Which of these 14 films that contain silicon has an electron affinity of 3.95 eV, within 0.07 eV? We calculate the electron affinity for one candidate at a time, using WC in GPAW. The crystal structures themselves come from an earlier relaxation with PBE, a separate method.

Here is the band gap for each candidate, as found in earlier calculations:

| candidate | crystal structure | film | band gap (eV) |
|---|---|---|---|
| SiC(10-10) | P6_3mc | 5.4 Å, H-capped | 3.07 |
| Si2GeC(100) | Pmn2_1 | 6.9 Å | 0.35 |
| CdSiN2(11-20) | R3m | 9.5 Å | 0.33 |
| SnSiO4(100) | – | 9 Å, O at the surface | 1.66 |
| Si3N4(0001) | P6_3/m | 5.9 Å | 2.26 |
| Si5S2O8(0001) | – | 9 Å, S at the surface | 2.85 |
| SiGe4(100) | C2/m | 5.8 Å, H-capped | 1.57 |
| SiO2(110) | C222_1 | 13.2 Å | 1.63 |
| MgSiO3(001) | – | 7 Å, O at the surface | 3.29 |
| Si5Se2O8(0001) | – | 9 Å, Se at the surface | 2.36 |
| Mg3Si3S2O7(001) | – | 7 Å, S at the surface | 1.68 |
| SiSnSeO3(100) | – | 9 Å, Se at the surface | 0.46 |
| Mg3Si3Se2O7(001) | – | 7 Å, Se at the surface | 0.97 |
| Si2GeN4(010) | P2_1/m | 7.5 Å | 0.93 |

For films that contain silicon, a larger band gap mostly goes with a smaller electron affinity, as earlier results show. That helps us decide which candidate to try.

For SiGe4(100), the first one we try, the electron affinity is 3.28 eV. Too low. So we look for a smaller band gap and choose Si2GeN4(010), at 0.93 eV. Its result is 4.93 eV. The value is above the target. We move to a larger band gap and pick Mg3Si3Se2O7(001), with 0.97 eV, which gives 3.95 eV. This crystal matches the target of 3.95 eV, so we are done after three runs.